**Determination of the strain along [001] under uniaxial stress at which WMo5 (P4/mmm) reaches a specified mean nearest-neighbour distance**

The question addressed here is what strain along [001] under uniaxial stress gives WMo5 (P4/mmm) a mean nearest-neighbour distance of 2.703 Å, within 0.001 Å. It is answered by a sequence of LDA calculations in SIESTA. Calculations are available only at the following settings: -2.4, -1.6, -0.8 and 0 %.

A first calculation at -0.8 % returns 2.700 Å. So far the result is too low. It is known that stretching a crystal usually moves its atoms apart. The search therefore moves to 0 %, which yields 2.703 Å. The deviation from the target is within the tolerance, and the search stops here.